The aim is to find the biaxial strain in the (0001) plane at which the band gap of Ge2SiN4 (R3m) reaches 3.792 eV, within 0.004 eV. This is determined by calculations with PBE0@PBE in GPAW. The geometries were taken from an earlier relaxation with PBE. Of all conceivable settings, runs are possible only at -1.5, -0.75, 0, +0.75 and +1.5 %.

The first setting tested was 0 %, giving 3.762 eV. Being below the target, this value calls for a second run to show which way to go. At −0.75 %, 3.782 eV was obtained. The last step went in the right direction but not far enough, so the next run was made further on, at −1.5 %. It gave 3.792 eV. The required value of 3.792 eV is reproduced within the tolerance. No further settings were tried.